Search over biaxial strain in the (110) plane for a target density in MnCuSb (I-4m2)

Goal: find the biaxial strain in the (110) plane at which MnCuSb (I-4m2) has a density of 7.344 g/cm³ within 0.007 g/cm³, using PBEsol calculations in GPAW. At settings other than 0, +0.75, +1.5 and +2.25 %, no runs can be done.

First run: 0 %, giving 7.472 g/cm³. Next is +1.5 %, chosen because stretching a crystal usually lowers its density and the value so far is too high. It gives 7.387 g/cm³. From the last two results, a straight line suggests roughly +2.26 %. The nearest choice is +2.25 %, which gives 7.341 g/cm³. This falls within the tolerance, so the search for 7.344 g/cm³ ends with three runs.

Run log, in chronological order:

| strain (%) | density (g/cm³) |
|---|---|
| 0 | 7.472 |
| 1.5 | 7.387 |
| 2.25 | 7.341 |